## Which of the crystals with the antifluorite structure has the wanted minimum optical phonon frequency

Among 10 crystals with the antifluorite structure, we look for one with a minimum optical phonon frequency of 178 cm⁻¹, to within 8 cm⁻¹. Each candidate is calculated in turn with PBEsol, using the unnamed code.

The mean atomic mass is already known for each candidate, as listed below.

| candidate | mean atomic mass (u) |
|---|---|
| Mg2Si | 25.56 |
| Li2S | 15.31 |
| Al2Sn | 57.56 |
| In2Au | 142.20 |
| Li2Te | 47.16 |
| Ir2Sb | 168.73 |
| Zn2Ge | 67.80 |
| Mg2Sb | 56.79 |
| Li2Se | 30.95 |
| Li2O | 9.96 |

Earlier results for crystals with the antifluorite structure show that those with a higher mean atomic mass mostly have a lower minimum optical phonon frequency, and this guides the choice.

The first candidate is Li2Te, and its minimum optical phonon frequency comes out as 259 cm⁻¹. Too high. The next candidate, Zn2Ge, has a higher mean atomic mass of 67.80 u and gives 128 cm⁻¹. A straight line through the last two results puts the target at a mean atomic mass of about 59.92 u. Of the remaining candidates, Al2Sn comes nearest (57.56 u), and it gives 174 cm⁻¹. Al2Sn meets the target with 174 cm⁻¹, after three runs.